Which of 12 crystals of three elements has a shear modulus of 48 GPa, to within 8 GPa? I answer it with LDA in Quantum ESPRESSO 7.5, one candidate after another. The table below lists the mean nearest-neighbour distance of each candidate from earlier calculations.

```
candidate,structure,mean nearest-neighbour distance (Å)
TiNiGe,half-Heusler,2.40
Mg2AgSb,Heusler,2.97
Y3PbS4,Pm-3m,2.76
BeHgS2,R3m,2.17
Ba3CdF8,Pm-3m,2.44
YScN2,P4/mmm,2.32
ScZr2B6,R-3m,2.03
Hf4CN3,Pm-3m,2.25
Hf2TaC3,P-3m1,2.25
Al5GaN6,P31m,1.88
In2AsP,I-42d,2.55
Al3As2P,I-4m2,2.40
```

Among crystals of three elements, a larger mean nearest-neighbour distance mostly goes with a lower shear modulus, according to earlier results. That guides which candidate I try.

1. First comes Hf4CN3. Its shear modulus is 193 GPa.
2. Too high, so I move to a larger mean nearest-neighbour distance. Mg2AgSb has 2.97 Å and comes out at 23 GPa.
3. From the last two results, a straight line gives about 2.86 Å for the mean nearest-neighbour distance. I take Y3PbS4 (2.76 Å), the nearest candidate left, and get 46 GPa.

This lies within the tolerance, so the search ends with this crystal after three runs.